This search targets a density of 10.422 g/cm³, within 0.100 g/cm³, for TiCoSb (half-Heusler). The variable is the share of Co replaced by Ir, and r2SCAN calculations in VASP 6.6.1 supply each value. Runs are available at 0, 25, 50, 75 and 100 % and at no other settings.

The search starts at 0 %, where the result is 7.567 g/cm³. With the first run at the edge of the range and its value too low, every remaining candidate lies on one side. The search turns to 50 % and obtains 9.044 g/cm³.

The two most recent runs define a straight line that meets the target at about 97 %. The run at 100 %, the nearest available setting, gives 10.385 g/cm³. This meets the target of 10.422 g/cm³ within the tolerance, so no further runs are needed.